At which biaxial strain in the (001) plane does the static permittivity of CsCl (rock salt) come to 6.51, within 0.06? We answer this with PBEsol runs in VASP 6.6.1. The setup allows runs at -2, -1, 0, +1 and +2 % and at no other settings.

We start at 0 % and get 6.03.

Below target, direction unknown. Second run at +1 %: 6.32.

The linear estimate from the last two runs points to +1.7 %. We run at +2 %, the closest setting we have, and get 6.62.

Between the neighbouring settings +1 % and +2 %, the result passes 6.51, but neither run lands within the tolerance. The closest setting is +2 % with 6.62. A linear estimate places the target at roughly +1.6 %.